Finding the biaxial strain in the (0001) plane at which NiSb (NiAs type) reaches a target volume per atom

Calculations with PBEsol in VASP 6.6.1 were used to determine the biaxial strain in the (0001) plane at which NiSb (NiAs type) attains a volume per atom of 17.23 Å³, within 0.04 Å³. Within this study, runs can be made at -2, -1, 0, +1 and +2 % and at no other setting.

We started at 0 %, which gives 16.84 Å³. At this stage the result was too low. It is known that stretching a crystal usually gives it more volume, so +2 % was chosen next, giving 17.21 Å³. No further settings were tried, as this value falls within the tolerance. The search thus required two runs.